Question: at which pressure does the mean nearest-neighbour distance of K2TeBrF6 (Fm-3m) reach 2.384 Å, within 0.003 Å? Answered by calculations with PBEsol in SIESTA. The admissible settings are 0, 1, 2, 3 and 4 GPa, and no others.

Run 1 (4 GPa): 2.358 Å. The value is too low. Given that pressure usually brings the atoms closer together, the appropriate next setting is 2 GPa. The run with 2 GPa gives 2.382 Å. The target is 2.384 Å, and this result is within the tolerance. Total: two runs.